The task: find the share of Mo replaced by W at which the lattice parameter b of MoTe2 (single layer) comes to 6.330 Å, within 0.002 Å. The runs use PBE in GPAW. For this search, the available settings are 0, 25, 50, 75 and 100 %. Values in between cannot be calculated.

First try: 0 %. This gives 6.358 Å.

Because the first run sat at the end of the range and came out too high, only one side can be searched. 50 % is tried next. It yields 6.331 Å.

That is close enough to 6.330 Å. The search stops after two runs.